# Finding the strain along [001] under uniaxial stress that gives MgNi2P (Pnma) a target uniaxial stress

The target here is a uniaxial stress of 0.6 GPa for MgNi2P (Pnma), accepted within 0.1 GPa. Runs at different values of the strain along [001] under uniaxial stress are calculated with PET-MAD-S 1.6 in UPET 0.3.1 until one meets it. Calculations are possible at -1, -0.5, +0.5 and +1 %. Settings in between these values are not covered.

At -0.5 %, the first calculation gives -0.6 GPa. So far the value is too low. It is known that more stretching needs more tensile stress, and this points to +0.5 % as the next setting. The run there returns 0.5 GPa. With this result inside the tolerance, the workflow stops, having used two runs in total.